Take Ni3Cu3Sn2 (R-3m). Which pressure gives it a lattice parameter a of 4.178 Å, to within 0.006 Å? We'll find out by running PBE in VASP. The choices are 0, 4, 8 and 16 GPa. Those are the only settings we can run.

The first run is at 0 GPa, and it gives 4.250 Å.

Right now we are too high. Here is the physics: pressure usually shortens the lattice parameters. That points to 8 GPa. The result is 4.180 Å. Close enough to 4.178 Å. We can stop.